## Matching a wanted lattice parameter a within crystals of space group P2_13

The task is to find, among 15 crystals of space group P2_13, one with a lattice parameter a of 4.5326 Å (within 0.0700 Å). Candidates are calculated one by one using r2SCAN in the unnamed code. The candidates and their known mean atomic mass are as follows.

\begin{tabular}{lr}
\hline
candidate & mean atomic mass (u) \\
\hline
AlPt & 111.0 \\
ZrSeO & 62.1 \\
OsGe & 131.4 \\
NiSbS & 70.8 \\
AlAg & 67.4 \\
AlCo & 43.0 \\
CoSi & 43.5 \\
PdAsSe & 86.8 \\
NiSi & 43.4 \\
RhSi & 65.5 \\
OsPb & 198.7 \\
AuSnSb & 145.8 \\
WGe & 128.2 \\
PtGe & 133.9 \\
ZrTeO & 78.3 \\
\hline
\end{tabular}

The choice is guided by earlier results for crystals of space group P2_13. There, crystals with a higher mean atomic mass mostly had a larger lattice parameter a.

The first candidate is RhSi. Its lattice parameter a comes out at 4.6823 Å.

The result is too high. We move to ZrSeO, whose mean atomic mass is lower at 62.1 u, and get 5.8455 Å.

The rule of thumb fails for ZrSeO, whose result moved away from the target. The mean atomic mass is clearly not the whole story. Since the result is too high, we turn to AlCo, which has a lower mean atomic mass (43.0 u). It gives 4.5480 Å.

That fits the target of 4.5326 Å. The crystal is found after three runs.